Out of 10 crystals that contain phosphorus we seek one whose minimum direct gap is 1.468 eV to within 0.090 eV, computing the minimum direct gap for one candidate at a time with G0W0@HSE06 in VASP. The geometries come from a prior relaxation with r2SCAN, a method other than the one used for the properties. Known values of the mean atomic mass for the candidates are as follows.

```
candidate          mean atomic mass (u)
In2CdGeP4 (I-42m)                    67
AlGa2In2P5 (R3m)                     55
Si2PN3 (P2_1)                        22
Al3As2P (I-4m2)                      44
BP (wurtzite)                        21
ZnSnP2 (P-4m2)                       62
Ga3InP4 (P-43m)                      56
AlGa3As3P (Pmm2)                     61
Ge2PN3 (P2_1)                        36
Ga3SbAsP (Cm)                        73
```

For crystals that contain phosphorus, earlier results suggest that the mean atomic mass and the minimum direct gap mostly move in opposite directions. Candidates with a higher mean atomic mass are therefore expected to have a smaller minimum direct gap.

1. The first candidate is Si2PN3, with a minimum direct gap of 3.760 eV.
2. The value is too high. We move to a higher mean atomic mass and take Ga3SbAsP (73 u), which gives 1.530 eV.

That is within the tolerance, so this is the crystal the search was meant to find.